The aim here is to find the strain along a shortest lattice vector under uniaxial stress at which the minimum direct gap of ScBiTe2Se (single layer) reaches 1.04 eV, within 0.01 eV. This is done with calculations using r2SCAN in VASP. A separate method, PBEsol, was used to relax the crystal structures before these calculations were made. No settings other than 0, +1.2, +2.4 and +4.8 % can be used in the calculations.

The search starts at +4.8 %, where the result is 1.08 eV. Since the first result was too high and it came from the setting at the very end of the range, the search had to move in the only direction left. This led to +2.4 %, which gave 1.03 eV. This meets the target of 1.04 eV within the tolerance, and the search ends.